The question to be answered is at which share of Sb replaced by As the mean nearest-neighbour distance of Al3GaSb4 (Pm) reaches 2.52 Å, within 0.01 Å. It is answered by calculations with r2SCAN in VASP. Calculations can be carried out at the following settings only: 0, 25, 50, 75 and 100 %.

A starting value of 2.67 Å is obtained at 0 %. The first run is made at an extreme setting and yields a value that is too high. The remaining settings all lie on one side of it, so 50 % is chosen next. The result is 2.52 Å. This is within the tolerance, and the search is ended.